Screening crystals that contain scandium by band gap

The question is which of 11 crystals that contain scandium has a band gap of 2.869 eV, to within 0.100 eV. We answer it with PBE calculations in GPAW 26.7.0, one candidate at a time. The structures come from a prior relaxation with PBEsol.

The table below lists the mean atomic mass of each candidate, which is known beforehand.

```
candidate     structure  mean atomic mass (u)
ScAlAg2         Heusler                 71.92
Sc2ZnAuGe2         Pmm2                 82.92
ScCuTeO            Pmm2                 63.03
ScGa3O6           P-3m1                 35.01
YScTa2Ga4As4       C222                 89.53
Y6ScAlN8           P2/m                 44.84
ScAl3O6           P-3m1                 22.19
Mg3ScAlO6           R3m                 21.90
YSc3InN5             Cm                 40.86
YScIn2N4           Pmm2                 52.44
ScTi4AlN2         P-6m2                 36.43
```

Among crystals that contain scandium, a higher mean atomic mass mostly goes with a smaller band gap in earlier results. We use this trend to choose the next candidate.

1. We start with ScCuTeO, whose band gap comes out at 0.000 eV.
2. Since the result is too low, the next candidate has a lower mean atomic mass. For Mg3ScAlO6 (21.90 u), we obtain 2.872 eV.

This crystal is the one sought, and the search ends.